### Pressure needed to reach a target mean nearest-neighbour distance in Si13Ge (Cm)

For Si13Ge (Cm), the question is which pressure gives a mean nearest-neighbour distance of 2.3330 Å, within 0.0008 Å. Calculations with LDA, run in CP2K 2026.2, are used to answer it. The data set covers the settings 0, 0.5, 1 and 1.5 GPa and no others.

At 0 GPa, the starting point, the result is 2.3344 Å.

Because pressure usually brings the atoms closer together, a result that is too high tells us which side to search on. The next run uses 1 GPa and gives 2.3265 Å.

The runs at 0 GPa and 1 GPa lie on either side of the target. At 0.5 GPa, between them, the value is 2.3304 Å.

Between 0 GPa and 0.5 GPa, two adjacent settings, the computed value passes 2.3330 Å, but neither result is within the tolerance. 0 GPa is the closer one, with 2.3344 Å. Interpolating linearly, the target would be reached at about 0.17 GPa.

The table below lists every run described above, in the order in which it was carried out.

| pressure (GPa) | mean nearest-neighbour distance (Å) |
|---|---|
| 0 | 2.3344 |
| 1 | 2.3265 |
| 0.5 | 2.3304 |